I tried to determine the pressure at which AlNi (CsCl type) reaches a lattice parameter a of 2.8660 Å, allowing a deviation of 0.0020 Å. All runs were done with MEAM in LAMMPS. I could only run the calculations at 0, 2, 4 and 8 GPa.

At 0 GPa, where I began, the value came out as 2.8770 Å. The value so far was too high. Since pressure usually shortens the lattice parameters, I moved to 2 GPa, which gave 2.8653 Å. The result is within the tolerance, which ended the search after two runs. From an interpolation between the runs, 2.8660 Å itself would be reached at about 1.88 GPa.